At which biaxial strain in the (001) plane does the volume per atom of TaNb4N5 (Amm2) come to 10.617 Å³, within 0.020 Å³? I settle this with r2SCAN calculations in VASP. My calculations are restricted to the settings -1.6, -0.8, 0, +0.8 and +1.6 %, so I cannot evaluate any value in between.

Run 1 is at 0 %. It gives 10.854 Å³.
The last run left the value too high. Given that stretching a crystal usually gives it more volume, the next setting should be -1.6 %. With it I get 10.611 Å³.
That meets the target of 10.617 Å³ within the tolerance, and the search ends after two runs.